### Tuning the volume per atom of GaInSe2 (I222) by strain along [010] under uniaxial stress

The question addressed is which strain along [010] under uniaxial stress gives GaInSe2 (I222) a volume per atom of 24.420 Å³ to within 0.010 Å³. The answer comes from a series of PBEsol calculations in VASP. Calculations are limited to a fixed set of settings, namely -1, -0.5, 0, +0.5 and +1 %.

At -0.5 %, the starting point, the result is 24.359 Å³. The latest result is too low. The next setting is taken from the side indicated by the fact that stretching a crystal usually gives it more volume, so the search proceeds to +0.5 %, where the value is 24.496 Å³. From the last two points, a linear estimate places the target at roughly -0.05 %. The run at 0 %, the closest setting on offer, returns 24.427 Å³. The value is close enough to the target, and the workflow ends the search at this point.